The question is which of 11 crystals that contain gallium has a formation energy of −0.3326 eV/atom, within 0.0500 eV/atom. We calculate the formation energy with MACE-MPA-0 in MACE, one candidate at a time. Earlier calculations give us the mean nearest-neighbour distance for each candidate. They are collected here:

```
candidate,structure,mean nearest-neighbour distance (Å)
GaBi,CsCl type,3.21
TaGaO4,I4_1/amd,1.86
AlGaSe3,R-3,2.49
Ga7InAs3P5,Cm,2.41
ScGaBN3,Cm,1.74
GaIn10Sn,C2,3.27
Ga2InAs3,C222_1,2.53
ScGaN2,P4/mmm,2.21
Al2GaPt2,P3m1,2.53
Y2Sc2GaInN6,C2,2.19
Cr6GaPb,Pm-3,2.21
```

We can lean on what is known for crystals that contain gallium. There, those with a larger mean nearest-neighbour distance have mostly shown a higher formation energy, and this guides the choice. Let's begin with TaGaO4. Its formation energy is −2.5049 eV/atom. We're under the target, so the next candidate should have a larger mean nearest-neighbour distance. GaBi has 3.21 Å, and it comes out at 0.0883 eV/atom. Too high. We go to a smaller mean nearest-neighbour distance and take Ga2InAs3, whose mean nearest-neighbour distance is 2.53 Å. That gives −0.2999 eV/atom. That is within the tolerance, so this crystal is the one we were looking for, found after three runs.